## Which biaxial strain in the (0001) plane brings the band gap of Mo2Se3S (P-3m1) to a set value

The task is to find the biaxial strain in the (0001) plane at which the band gap of Mo2Se3S (P-3m1) reaches 0.54 eV, within 0.01 eV. We answer it with r2SCAN+D3(BJ) calculations in VASP. Here the available settings are -1.5, -0.75, 0, +0.75 and +1.5 %, and results exist for no others.

At -1.5 %, the first run gives a value of 0.71 eV. We started at one end of the available settings, and the value there is too high. Only the settings on the opposite side can help, so the next run uses 0 % and yields 0.67 eV.

This moved towards the target but fell short, so we go further, to +1.5 %, and obtain 0.54 eV. Since this lies within the tolerance of the target value, we stop here, having made three runs in total.

Each run mentioned above appears once in the table that follows, in the order it was done.

| strain (%) | band gap (eV) |
|---|---|
| -1.5 | 0.71 |
| 0 | 0.67 |
| 1.5 | 0.54 |